## Crystals with the wurtzite structure: selection by minimum direct gap

The question addressed was which of 8 crystals with the wurtzite structure would have a minimum direct gap of 4.4 eV with a tolerance of 0.1 eV. Calculations with MS2 in GPAW were performed on one candidate at a time. The atomic positions and cell shapes were taken from an earlier relaxation with PBE. The mean atomic mass of each candidate was already known and is listed in the following table.

```
candidate  mean atomic mass (u)
GaN                          42
AlN                          20
SiSn                         73
AlAs                         51
AlP                          29
BN                           12
SiGe                         50
GaP                          50
```

Earlier work on crystals with the wurtzite structure had shown a general tendency for a higher mean atomic mass to accompany a smaller minimum direct gap, and the search followed this tendency.

For AlP, the first candidate, the calculated minimum direct gap was 3.0 eV.

As the value fell short of the target, the next candidate was AlN, whose mean atomic mass was lower at 20 u. The result was 4.4 eV.

The value agreed with the target of 4.4 eV, so this crystal was taken as the one sought.